This section determines the biaxial strain in the (111) plane at which the mean nearest-neighbour distance of IrO2 (Pa-3) reaches 1.990 Å, within 0.003 Å. The answer is obtained from PBEsol calculations in VASP 6.6.1. The available runs are restricted to the settings -1, 0, +1 and +2 %.

Starting at 0 %, the calculation returns 1.996 Å. The last value was too high. Because stretching a crystal usually moves its atoms apart, the search continued at -1 %, where the value is 1.982 Å. The results for -1 % and 0 % enclose the target of 1.990 Å, but both miss it by more than the tolerance, and no other setting lies between them. The best available result is 1.996 Å, for 0 %. A linear estimate puts the target at about -0.4 %.